The objective was an elastic constant C33 of 166.3 GPa, within 10.0 GPa, from one of 13 crystals that contain titanium. Candidates were calculated one after another in the unnamed plane-wave code with PBEsol.

Values of formation energy for all candidates, taken from previous calculations, were as follows.

```
candidate  structure  formation energy (eV/atom)
Ti5Ir3        P4/mmm                     -0.7409
TiAlCu          I4mm                     -0.3030
Ti3Ni2Mo      P4/mmm                     -0.3076
Ti2CuMo       P4/mmm                     -0.1474
TiNb2C3        P-3m1                     -0.7513
Ti2CuRh         P4mm                     -0.3661
TiCrSb2        P-3m1                     -0.1915
TiVMoC2          R3m                     -0.5494
Ti3Zn2W       P4/mmm                     -0.1732
HfTi2CN2        P3m1                     -1.5791
TiMoC2        P4/mmm                     -0.5142
TiNiSi2       P4/mmm                     -0.6013
TiVGe2        P4/mmm                     -0.2260
```

For crystals that contain titanium, earlier results indicated that the elastic constant C33 was mostly lower where the formation energy was higher. The search made use of this. The first candidate was Ti3Ni2Mo, with an elastic constant C33 of 261.8 GPa. Since the value exceeded the target, Ti3Zn2W was chosen for its higher formation energy of -0.1732 eV/atom. The result was 170.6 GPa. This crystal fulfilled the target, 166.3 GPa, and the search ended after two runs.